## Screening crystals of space group R3 by band gap

Among 9 crystals of space group R3, you look for a band gap of 1.24 eV, with a tolerance of 0.20 eV. The calculations run one by one in SIESTA with PBEsol+D3(BJ). The table below lists the mean nearest-neighbour distance of each candidate, taken from earlier calculations.

```
candidate  mean nearest-neighbour distance (Å)
Ga3InO6                                   1.96
Al3InO6                                   1.89
LiAgBi2O6                                 2.13
Al3GaO6                                   1.87
KLiBi2O6                                  2.16
NaLiBi2O6                                 2.12
GaIn3O6                                   2.05
LuAl3O6                                   1.90
AlGa2InS6                                 2.40
```

For crystals of space group R3, previous calculations show that mean nearest-neighbour distance and band gap mostly move in opposite directions. A larger mean nearest-neighbour distance thus points to a smaller band gap, and we choose accordingly. The first candidate is NaLiBi2O6, and its band gap comes out as 0.59 eV. That is too low, so the next candidate has a smaller mean nearest-neighbour distance: GaIn3O6, with 2.05 Å. It gives 1.23 eV. That matches the target of 1.24 eV, and the search ends after two runs.